For InBi (P4/nmm), the distance to the site's neighbours is to be brought to 3.22 Å, within 0.01 Å, by varying the share of Bi replaced by Sn. Calculations with WC in SIESTA supply the values. No setting other than 0, 6.25, 12.5 and 25 % is available for a run.

At 12.5 %, the starting point, the result is 3.18 Å. The result lies below the target. To learn which way to move, a second run is made at 6.25 %. It gives 3.16 Å. By a linear estimate from the two most recent runs, the target lies at about 25.0 %. At 25 %, the nearest available setting, the result is 3.22 Å. The target was 3.22 Å. This result is within the tolerance, so no further run is needed.